Tuning the band gap of Ca2GeO4 (I4/mmm) by biaxial strain in the (001) plane

Search for the biaxial strain in the (001) plane that brings the band gap of Ca2GeO4 (I4/mmm) to 3.13 eV, within 0.02 eV, using PBEsol calculations in VASP 6.6.1. Only -1.5, -0.75, 0, +0.75 and +1.5 % can be run, and nothing else is available.

Run 1, at 0 %, gives 3.22 eV. That is above the target. With only one point the direction is unclear, so a second run at -0.75 %, giving 3.32 eV.

A straight line through the last two runs reaches the target at about +0.68 %. Nearest available setting is +0.75 %, which gives 3.13 eV. This is close enough to 3.13 eV, so the search ends here, after three runs.

For reference, the full list of runs, in the sequence they were done:

| strain (%) | band gap (eV) |
|---|---|
| 0 | 3.22 |
| -0.75 | 3.32 |
| 0.75 | 3.13 |